The goal is to find, among 12 crystals that contain boron, a crystal whose mean nearest-neighbour distance is 1.9964 Å to within 0.0200 Å. The mean nearest-neighbour distance was computed with PBE+D3(BJ) in ABINIT 10.8.3, candidate by candidate.

These are the candidates, along with their mean atomic mass, which is already known:

| candidate | structure | mean atomic mass (u) |
|---|---|---|
| B4SbN3 | P-6m2 | 26 |
| AlBN2 | P-6m2 | 16 |
| BP | wurtzite | 21 |
| AlB2N3 | P-6m2 | 15 |
| AlB3PN3 | Pmm2 | 17 |
| B4AsN3 | P-6m2 | 20 |
| AlBSbN | P-6m2 | 43 |
| MgB2Cl8 | P-3m1 | 30 |
| B2PN | P-6m2 | 17 |
| GaBPN | P-6m2 | 31 |
| MgB2Br8 | P-3m1 | 62 |
| MgB2I8 | P-3m1 | 96 |

The earlier results for crystals that contain boron point to a trend: a higher mean atomic mass mostly goes along with a larger mean nearest-neighbour distance. That's what guides the choice here.

Starting with AlB3PN3, the calculated mean nearest-neighbour distance is 1.5487 Å.

Since the result is below the target, I picked a crystal with a higher mean atomic mass, MgB2Br8 with 62 u, and got 2.0780 Å.

Too high. Moving to a lower mean atomic mass, the next candidate is AlBSbN (43 u), which gives 2.0026 Å.

This one meets the target of 1.9964 Å, so the search ends here after three runs.